Locating a crystal of a given ionisation energy among films with (10-10) faces

Using LDA in CP2K 2026.2, we calculate the ionisation energy of 11 films with (10-10) faces one by one until one reaches 4.657 eV within 0.080 eV. A relaxation with PBE precedes these calculations and fixes the structures. The following table collects the band gap of the candidates, taken from earlier calculations.

| candidate | crystal structure | film | band gap (eV) |
|---|---|---|---|
| Sc2InN3(10-10) | P-3m1 | 8.4 Å | 0.306 |
| Ga6Sb3AsP2(10-10) | P31m | 6.2 Å | 0.425 |
| Mg6Te2SeS3(10-10) | P31m | 19.2 Å | 2.037 |
| GaN(10-10) | wurtzite | 11.2 Å | 1.431 |
| PbS(10-10) | P6_3mc | 7.1 Å | 0.720 |
| MgTe(10-10) | wurtzite | 8.0 Å | 2.321 |
| TiSiC2(10-10) | P6_3mc | 8.4 Å | 0.593 |
| Na3Sb(10-10) | P6_3/mmc | 4.6 Å | 0.414 |
| SiC(10-10) | P6_3mc | 5.4 Å, H-capped | 3.199 |
| Al5InN6(10-10) | P31m | 14.4 Å | 2.471 |
| Zn3Si2GeN6(10-10) | P31m | 9.4 Å | 0.785 |

Among films with (10-10) faces, a larger band gap mostly goes with a higher ionisation energy, according to earlier results. The search uses this to pick the next candidate.

We begin with Na3Sb(10-10), which gives 3.018 eV. The value falls short, so we move to Mg6Te2SeS3(10-10), with a larger band gap of 2.037 eV. It returns 6.112 eV. From a linear estimate, the target lies at a band gap of about 1.274 eV. Among the candidates left, GaN(10-10) is closest with 1.431 eV, giving 6.048 eV. Since the value lies above the target, we choose a smaller band gap and calculate Ga6Sb3AsP2(10-10) (0.425 eV), which gives 5.197 eV. The search rule, applied to the results so far, puts the band gap of the wanted crystal between 0.414 eV and 0.425 eV. No remaining candidate has a band gap in that window, so the screening stops here. The nearest value comes from Ga6Sb3AsP2(10-10), with 5.197 eV.